**Locating a chosen maximum zone-centre phonon frequency without LO shift among crystals that contain carbon**

The search concerns 8 crystals that contain carbon, and the goal is a maximum zone-centre phonon frequency without LO shift of 541.57 cm⁻¹, within 20.00 cm⁻¹. With PET-OMat-S in UPET, the candidates are calculated one at a time. As a starting point, the mean nearest-neighbour distance of each candidate is taken from earlier calculations and shown in the table.

\begin{tabular}{lr}
\hline
candidate & mean nearest-neighbour distance (Å) \\
\hline
OsBC (P-6m2) & 1.9547 \\
ZrC12 (Fm-3m) & 1.5147 \\
TiNb2C3 (Immm) & 2.2090 \\
TiC (rock salt) & 2.1687 \\
Si5Ge2SnC4 (P3m1) & 1.9912 \\
Ti8CN7 (Cmmm) & 2.1221 \\
TiNb3CN3 (P4/mmm) & 2.2121 \\
NbCrC2 (P4/mmm) & 2.1683 \\
\hline
\end{tabular}

Previous results for crystals that contain carbon indicate that a larger mean nearest-neighbour distance mostly comes with a lower maximum zone-centre phonon frequency without LO shift. Candidates are chosen with this in mind.

We begin with TiNb2C3, which gives 617.82 cm⁻¹. This is too high, so a crystal with a larger mean nearest-neighbour distance comes next: TiNb3CN3, with 2.2121 Å. It gives 553.46 cm⁻¹. Since this falls within the tolerance, the search is complete and this crystal is the answer.